Of 10 crystals of space group Cm that contain sulfur, one was sought with a band gap of 1.1 eV, within 0.1 eV. The band gap was calculated candidate by candidate, using SCAN in VASP 6.6.1. Structures used here came from an earlier relaxation with PBEsol. Listed below is the mean atomic mass of each candidate, known in advance.

| candidate | mean atomic mass (u) |
|---|---|
| MnCdS2 | 57.9 |
| Sn4Se3S5 | 72.7 |
| Zn4S3O | 46.7 |
| SnPb5Se3S3 | 124.0 |
| Cd4HgS5 | 81.1 |
| Ta3NbS10 | 68.3 |
| ScSbTe2S | 90.8 |
| InSbTe2S | 104.8 |
| AlGaS3 | 38.6 |
| MgZn3S4 | 43.6 |

Previous results for crystals of space group Cm that contain sulfur had shown that the band gap was mostly smaller where the mean atomic mass was higher. This was used to pick candidates. The search began with Ta3NbS10. Result: 0.0 eV. The last result was below the target. Next was AlGaS3, chosen for its lower mean atomic mass of 38.6 u, and it gave 1.7 eV. A linear estimate gave a mean atomic mass of about 49.1 u for the target. Among the remaining crystals, Zn4S3O (46.7 u) came nearest. It gave 1.2 eV. Its result lay within the tolerance, so this was the crystal looked for. The search ended after three runs.